The question is at which strain along [001] under uniaxial stress the volume per atom of Sc2AlIn2N5 (I4mm) comes to 11.71 Å³ to within 0.01 Å³. It is answered by calculations with PBE in Quantum ESPRESSO 7.5. The available settings are limited to 0, +0.8, +1.6 and +2.4 %, and each run uses one of these.

The first run is made at 0 % and gives 11.62 Å³.

The current result is too low. It is known that stretching a crystal usually gives it more volume, so the search moves to +1.6 %, where the value is 11.71 Å³. This meets the target of 11.71 Å³ within the tolerance, and the search stops here.